For Al2NiRu (P4/mmm), the biaxial strain in the (110) plane is sought at which the Fermi velocity equals 5.011 ×10⁵ m/s to within 0.009 ×10⁵ m/s. The runs use RPBE in SIESTA 5.4.2. Calculations can be done at -1, 0, +1 and +2 % and at no other setting.

At 0 %, the first run gives 5.143 ×10⁵ m/s.
With the value too high and the direction unknown after one run, the next run is at -1 %. It yields 5.191 ×10⁵ m/s.
The last two runs, joined by a straight line, point to about +2.7 %. At +2 %, the nearest setting available, the result is 5.008 ×10⁵ m/s.
With this value the target of 5.011 ×10⁵ m/s is met, and no further run is needed.